Out of 17 crystals that contain phosphorus, the goal is one with a Young's modulus of 89.5 GPa, within 1.0 GPa. Candidates are calculated one after another with GFN1-xTB in tblite. Earlier calculations give the following volumes per atom for the candidates:

| candidate | volume per atom (Å³) |
|---|---|
| Al4GaIn3As2P6 (Cm) | 23.173 |
| Al5P4N (R3m) | 19.812 |
| Al5GaP6 (P31m) | 21.598 |
| Ga2InAs2P (I-4m2) | 24.177 |
| AlGaInP3 (Cm) | 23.072 |
| AlGaIn3P5 (C222_1) | 24.434 |
| Al6SbP5 (P3m1) | 21.964 |
| Al2In2AsP3 (Cmm2) | 23.704 |
| Al2AsP (Cc) | 21.444 |
| In7As2P5 (Imm2) | 26.976 |
| Al5As2P3 (Imm2) | 21.469 |
| AlGa2In2P5 (Cm) | 23.418 |
| In4BiAsP2 (R3m) | 30.206 |
| AlGa2In2P5 (C222) | 23.510 |
| Al2Ga2SbAsP2 (Pm) | 23.176 |
| Al5InAs2P4 (Cm) | 22.224 |
| Al3Ga2InAs4P2 (P1) | 22.670 |

Earlier results for crystals that contain phosphorus show that those with a larger volume per atom mostly have a lower Young's modulus. That is a useful guide when choosing the next candidate.

1. The calculation for In4BiAsP2, the first candidate, gives 43.4 GPa.
2. We are below the target, so I chose AlGaInP3, which has a smaller volume per atom (23.072 Å³). The calculation gives 88.1 GPa.
3. Fitting a straight line to the last two results gives a volume per atom of about 22.849 Å³. The remaining candidate closest to that is Al3Ga2InAs4P2 (22.670 Å³), and it comes out at 63.0 GPa.
4. So Al3Ga2InAs4P2 didn't follow the trend. Its result is further off, and the volume per atom is evidently not all that counts. To bring the value up, the next candidate needs a smaller volume per atom. That is Al5P4N, with 19.812 Å³, which gives 90.4 GPa.

So this crystal is the one, found after four runs.